### Screening films with (100) faces by ionisation energy

Among 10 films with (100) faces, I looked for one with an ionisation energy of 5.715 eV, within 0.050 eV, calculating the ionisation energy with PBE in VASP for one candidate at a time. The following table gives the band gap of the candidates, taken from earlier calculations.

```
candidate	crystal structure	film	band gap (eV)
TiSiO4(100)	Cmmm	9.5 Å	0.7
ZrHfO4(100)	Pmmn	7.2 Å	3.6
Al2Ga3P5(100)	I-4m2	3.9 Å	2.0
In5AsP4(100)	Imm2	4.2 Å	1.8
Al3AsN2(100)	–	10 Å, As at the surface	1.3
Si2GeC(100)	Pmn2_1	8.6 Å	0.4
MnCdTe2(100)	Pmn2_1	4.6 Å	1.0
Ga2InAs3(100)	I-4m2	4.2 Å	1.1
Zn4CdS5(100)	I-4m2	7.8 Å	2.1
Y2ScInN4(100)	I4/mmm	7.2 Å	0.2
```

In earlier results for films with (100) faces, the band gaps and ionisation energies mostly rise together, a larger band gap going with a higher ionisation energy. I used this when choosing among the candidates.

Starting with MnCdTe2(100), I obtained an ionisation energy of 5.027 eV. As the value was too low, I moved to In5AsP4(100), whose band gap of 1.8 eV is larger. It gave 5.331 eV. Since this falls short of the target, I turned to a crystal with a larger band gap, namely Zn4CdS5(100) (2.1 eV), and obtained 5.953 eV. A linear estimate from the last two results gives a band gap of about 2.0 eV. The closest remaining candidate is Al2Ga3P5(100), with 2.0 eV, which gave 5.775 eV. I regret that the search ended without finding a crystal that meets the requirement. By the rule that guided it and by the results obtained, the band gap of the wanted crystal should fall between 1.8 eV and 2.0 eV. No untried candidate lies in that interval. Of all the crystals computed, Al2Ga3P5(100) came closest, with 5.775 eV.